# Search of crystals that contain boron for a wanted volume per atom

It was to be found which of 13 crystals that contain boron reaches a volume per atom of 17.5 Å³, within 0.4 Å³. For this, the candidates were calculated one at a time with PET-OMat-S+D3(BJ), using UPET. Below, each candidate is given with its mean atomic mass, which was known in advance.

| candidate | mean atomic mass (u) |
|---|---|
| Ga2B3PN4 (Imm2) | 25.89 |
| Al3BN4 (Pm) | 18.47 |
| AlBP2 (P3m1) | 24.93 |
| BN (wurtzite) | 12.41 |
| AlB5P3N3 (Amm2) | 18.00 |
| AlGa2BN4 (P-42m) | 29.16 |
| GaB3P2N2 (Imm2) | 24.01 |
| AlB2AsP2 (Imm2) | 30.91 |
| BSb (zinc blende) | 66.28 |
| In2B3PN4 (Imm2) | 34.91 |
| AlB3P4 (Imm2) | 22.91 |
| Al2B3PN4 (Imm2) | 17.34 |
| Li3BN2 (I4_1/amd) | 9.94 |

In the search, use was made of earlier results for crystals that contain boron, which show that a larger volume per atom is mostly found together with a higher mean atomic mass. The first calculation was done for AlB5P3N3 and gave a volume per atom of 12.5 Å³. To bring the result up, In2B3PN4 was taken next, as its mean atomic mass of 34.91 u is higher. It gave 10.4 Å³. For In2B3PN4, the result went the wrong way, which shows that the mean atomic mass does not decide everything. The search was continued from there. To bring the result up, BSb was taken next, as its mean atomic mass of 66.28 u is higher. It gave 17.8 Å³. This crystal is therefore the one that was looked for, and the search was ended there.